**Minimum direct gap as a selection criterion for crystals of three elements**

This section describes a search among 13 crystals of three elements for one whose minimum direct gap equals 4.12 eV, within 0.20 eV. Each candidate is calculated individually with r2SCAN in VASP 6.6.1.

The formation energy of each candidate is known from earlier calculations and is listed below.

| candidate | formation energy (eV/atom) |
|---|---|
| HfGeO4 (P321) | -2.606 |
| Li9Bi2Sb (Immm) | -0.682 |
| MgZrS3 (Cm) | -1.649 |
| Rb6Br4O (R-3c) | -1.837 |
| V2CdO6 (C2/m) | -2.324 |
| Al5In3Sb8 (P3m1) | -0.225 |
| BaSiF6 (R-3m) | -3.842 |
| ScPtSb (half-Heusler) | -1.319 |
| ZnSnS2 (P-4m2) | -0.450 |
| Ca3WO6 (R-3) | -3.087 |
| AlGaO3 (R3c) | -2.729 |
| TiPN3 (Amm2) | -1.035 |
| Mg4Cd3O7 (Imm2) | -2.150 |

The selection of candidates is guided by earlier results for crystals of three elements, in which a higher formation energy mostly goes with a smaller minimum direct gap.

The first candidate is Rb6Br4O, whose minimum direct gap comes out as 1.99 eV. As the result is too low, a candidate with a lower formation energy is taken next. For AlGaO3 (-2.729 eV/atom), the calculation gives 4.83 eV. A linear estimate from the two most recent results puts the target near a formation energy of -2.506 eV/atom. The nearest remaining candidate is HfGeO4 (-2.606 eV/atom), which yields 4.55 eV. Being above the target, this result points to a crystal with a higher formation energy. V2CdO6, whose formation energy is -2.324 eV/atom, gives 2.88 eV. The search ends without a match. Based on the results so far and the rule that guided the search, the wanted crystal should have a formation energy between -2.606 eV/atom and -2.324 eV/atom, but none of the remaining candidates falls in that interval. After four runs, the closest result was that of HfGeO4, at 4.55 eV.